At which share of Zr replaced by Hf does the distance to the site's neighbours of Zr6CuBi2 (P-62m) come to 3.215 Å, within 0.001 Å? Calculations with PET-MAD-S 1.6 in UPET are used to answer this. Runs are possible at 0, 5.56, 8.33 and 16.67 % only, so the answer has to be one of these settings.

At 8.33 %, the first run yields 3.218 Å. Since the value is above the target and a single run gives no direction, a second run follows at 5.56 %, giving 3.219 Å. Drawing a straight line through the last two results puts the target at about 16.6 %. Of the available settings, 16.67 % is nearest, and it gives 3.215 Å. With this value inside the tolerance, the search stops after three runs.